### Results of the density search over crystals of space group P-4m2

Which of the 10 crystals of space group P-4m2 has a density of 6.0 g/cm³, give or take 0.1 g/cm³? I checked one candidate at a time with PBE calculations in VASP 6.6.1.

The mean atomic mass was already known for every candidate, as listed below.

```
candidate,mean atomic mass (u)
NaTlS2,73
B2BiP,65
TiO2,27
GaCuSe2,73
Ga2AsP,61
Sb2Se3,96
Ti2SnTe3,100
Mg2ZnS3,35
BiTe3O2,104
PrGa2Sb3,108
```

To choose, I relied on what earlier results show for crystals of space group P-4m2: where the mean atomic mass is higher, the density is mostly higher too.

Ti2SnTe3 came first and gave 7.0 g/cm³. Since the result was too high, I moved to a crystal with a lower mean atomic mass, NaTlS2 (73 u), and got 4.2 g/cm³. Going by a straight line through the last two results, a mean atomic mass of about 90 u should hit the target. That made Sb2Se3, with 96 u, the next choice, and it gave 6.0 g/cm³. This one fits, and the search ended after three runs.